### Finding the strain along [0001] under uniaxial stress that gives Mg2SnF6 (P-62m) the required birefringence

This search finds the strain along [0001] under uniaxial stress that brings the birefringence of Mg2SnF6 (P-62m) to 0.019, with a tolerance of 0.001. All runs were done with PBEsol in VASP. Keep in mind that the calculations are available at -1, -0.5, 0, +0.5 and +1 % and at no other settings.

A first calculation at +0.5 % returns 0.025.
Since the value is too high and one run says nothing about direction, we add a run at 0 %, which yields 0.023.
Drawing a straight line through the last two results, the target falls at about -1.00 %. The nearest setting we can use is -1 %. It gives 0.018.
This falls inside the tolerance, so no further runs are needed. In total the search took three runs.